## Finding the thickness of a film with (100) faces that gives RuP2 (Pnnm) a chosen mean nearest-neighbour distance

At what thickness of a film with (100) faces does the mean nearest-neighbour distance of RuP2 (Pnnm) reach 2.246 Å, within 0.001 Å? Calculations with PBEsol in VASP 6.6.1 answer this. Calculations can be done for 5.1, 7.7, 10.2 and 12.8 Å and for no other setting.

Start at 5.1 Å. This gives 2.231 Å.

The value from the first run is too low. That run used an extreme setting, so every remaining setting lies on one side. We try 7.7 Å next and get 2.239 Å.

The value moved toward the target but did not reach it. A run further on, at 10.2 Å, gives 2.247 Å.

The target is 2.246 Å, and this result lies within the tolerance. We stop here.